We search 12 films that contain tungsten for one with a surface energy of 3.822 J/m², within 0.080 J/m². Each candidate is calculated separately with LDA in VASP 6.6.1. Earlier calculations give the mean nearest-neighbour distance of each candidate. They are listed below.

\begin{tabular}{lrrr}
\hline
candidate & crystal structure & film & mean nearest-neighbour distance (Å) \\
\hline
WP(100) & Pnma & 8.5 Å & 2.425 \\
WP2(010) & Cmc2\_1 & 22.2 Å & 2.264 \\
W2MoSi5Ge(010) & Fmm2 & 13.6 Å & 2.533 \\
AgW2(001) & Fmmm & 20.8 Å & 2.671 \\
VWO4(010) & Cmmm & 13.5 Å & 1.896 \\
W2Mo(10-10) & P-3m1 & 15.4 Å & 2.626 \\
TiTaW2(010) & Cmm2 & 4.5 Å & 2.604 \\
NbW(100) & Cmmm & 9.6 Å & 2.678 \\
Al2W(100) & Cmmm & 5.5 Å & 2.656 \\
NbWO4(100) & Cmmm & 6.9 Å & 1.932 \\
TaWN2(11-20) & P3m1 & 7.5 Å & 1.986 \\
NbWMo(010) & Fmm2 & 4.5 Å & 2.581 \\
\hline
\end{tabular}

Earlier results show a trend for films that contain tungsten. A larger mean nearest-neighbour distance usually comes with a higher surface energy. We choose candidates with this in mind. The search begins with W2MoSi5Ge(010). The result is 2.669 J/m². The value is below the target. We move to a larger mean nearest-neighbour distance and try NbW(100) (2.678 Å), which gives 3.769 J/m². This crystal fits, and the search is done after two runs.